Which of 12 crystals that contain aluminium has a Fermi velocity of 3.723 ×10⁵ m/s, within 0.500 ×10⁵ m/s? The Fermi velocity is calculated with rSCAN in GPAW for one candidate at a time. Structures: relaxed with PBE prior to these calculations.

Candidates, with mean atomic mass as already known:

```
candidate,mean atomic mass (u)
AlGa (R-3m),48.35
TiTaAlRu (P4mm),89.22
AlCuTe2 (R-3m),86.43
Al2Pt (antifluorite),83.01
AlCu (WC type),45.26
Al2Sn (Immm),57.56
AlCo (WC type),42.96
AlPd (CsCl type),66.70
AlInBiP (P3m1),95.44
NbAl (WC type),59.94
AlSb (WC type),74.37
La2AlCu (P4/mmm),92.09
```

The choice relies on earlier results for crystals that contain aluminium: where the mean atomic mass is higher, the Fermi velocity is mostly lower.

AlCu is calculated first: 8.583 ×10⁵ m/s.

Above target. AlPd, whose mean atomic mass is higher at 66.70 u, gives 10.979 ×10⁵ m/s.

The result for AlPd moved away from the target, against the rule of thumb. Mean atomic mass is not all that counts. The search continues. A candidate with a higher mean atomic mass should bring the value down. The next one is AlInBiP, whose mean atomic mass is 95.44 u, and it gives 3.378 ×10⁵ m/s.

With a target of 3.723 ×10⁵ m/s, this crystal meets the criterion, and no further crystals are needed.